Target: a density of 5.378 g/cm³ for LiIn2CuTe4 (I-4), within 0.006 g/cm³. Variable: biaxial strain in the (001) plane. Method: PBEsol in the unnamed code. Runs can be made only at 0, +1, +2 and +3 %. Settings in between cannot be run.

The search begins at 0 %, with a result of 5.460 g/cm³. Because stretching a crystal usually lowers its density and the current value is too high, the next setting to try is +1 %. This yields 5.416 g/cm³.

A straight line through the last two runs reaches the target at about +1.9 %. The nearest available setting is +2 %. It gives 5.375 g/cm³. The tolerance is met. The search stops here.